The aim here is to find the share of P replaced by As at which ZnSiP2 (I-42d) has a shear modulus of 48.29 GPa, give or take 0.50 GPa. Each run uses PBEsol in VASP 6.6.1. Runs can be done only at 0, 25, 50, 75 and 100 %, and at no other settings.

At 25 %, the first result is 52.37 GPa. Since the result is above the target and one run cannot show the way, the next run is at 75 %. It comes out at 46.84 GPa. The target lies between the results at 25 % and 75 %, so the next run is at 50 %, between the two. It gives 49.29 GPa. None of the available settings works. Results for 50 % and 75 % lie on either side of 48.29 GPa, and there is no setting in between. Of the two, 50 % is closer at 49.29 GPa, and a straight-line estimate reaches 48.29 GPa at about 60 %.